Among 10 crystals of space group P-6m2, one with a formation energy of −2.13 eV/atom to within 0.08 eV/atom is sought. Each candidate in turn is calculated with r2SCAN in the unnamed code. From earlier calculations, the mean nearest-neighbour distances of the candidates are as follows.

```json
[
  {"candidate": "TlBiS2", "mean nearest-neighbour distance (Å)": 2.846},
  {"candidate": "La2ZnGaNi8", "mean nearest-neighbour distance (Å)": 2.508},
  {"candidate": "ZrHfNb2N4", "mean nearest-neighbour distance (Å)": 2.227},
  {"candidate": "Sc2CdSnO6", "mean nearest-neighbour distance (Å)": 2.042},
  {"candidate": "HfNb3N4", "mean nearest-neighbour distance (Å)": 2.213},
  {"candidate": "Ti2W3N5", "mean nearest-neighbour distance (Å)": 2.149},
  {"candidate": "NbAlMoC", "mean nearest-neighbour distance (Å)": 2.307},
  {"candidate": "NbAlWC", "mean nearest-neighbour distance (Å)": 2.308},
  {"candidate": "ZrTaCu2", "mean nearest-neighbour distance (Å)": 2.780},
  {"candidate": "TiWSi2", "mean nearest-neighbour distance (Å)": 2.577}
]
```

Previous results for crystals of space group P-6m2 show mean nearest-neighbour distance and formation energy rising mostly together, those with a larger mean nearest-neighbour distance having a higher formation energy. This guides the selection.

The first candidate is La2ZnGaNi8, whose formation energy comes out as −0.33 eV/atom. Too high a result calls for a smaller mean nearest-neighbour distance. The choice falls on Sc2CdSnO6, whose mean nearest-neighbour distance is 2.042 Å, and it gives −2.44 eV/atom. A straight line through the last two results puts the target at a mean nearest-neighbour distance of about 2.110 Å. Among the crystals left, Ti2W3N5 comes nearest, with 2.149 Å, and it gives −0.96 eV/atom. After three runs, the search closes without a crystal of the required kind. The rule applied throughout, together with the values obtained, points to a mean nearest-neighbour distance between 2.042 Å and 2.149 Å, yet no remaining candidate lies in that range. Of the computed crystals, Sc2CdSnO6 comes nearest, with −2.44 eV/atom.